## Search over biaxial strain in the (001) plane for a target maximum zone-centre phonon frequency without LO shift in SiO2 (rutile)

For SiO2 (rutile), the goal is a maximum zone-centre phonon frequency without LO shift of 982 cm⁻¹ within 4 cm⁻¹, and the biaxial strain in the (001) plane that gives it is sought through PBE calculations in VASP. The available settings were limited to -3.6, -2.4, -1.2 and 0 %.

The first run, at 0 %, gives 905 cm⁻¹. Starting at the edge of the range produced a result that was too low. The search therefore continues on the one remaining side with -1.2 %, for which the calculation gives 929 cm⁻¹. A straight line through the last two runs reaches the target at about -3.8 %. The nearest available setting is -3.6 %, which gives 983 cm⁻¹. Here the target of 982 cm⁻¹ is met within the tolerance, after three runs in total.